At what biaxial strain in the (010) plane does the volume per atom of BaSrSi4 (P2/m) come to 24.299 Å³, within 0.040 Å³? The runs below, done with PBEsol in VASP 6.6.1, answer this. I should say that runs are possible at -0.75, 0, +0.75 and +1.5 % and at nothing in between.

At 0 %, the first calculation gave 23.795 Å³. The value so far is too low. Since stretching a crystal usually gives it more volume, the next setting belongs on the side that corrects this, so I tried +0.75 %, which gives 24.056 Å³. Going by a straight line through the last two points, the target should be reached near +1.45 %. The nearest available setting, +1.5 %, gave 24.323 Å³. This result is close enough to 24.299 Å³, so no further runs are needed. The search took three runs in total.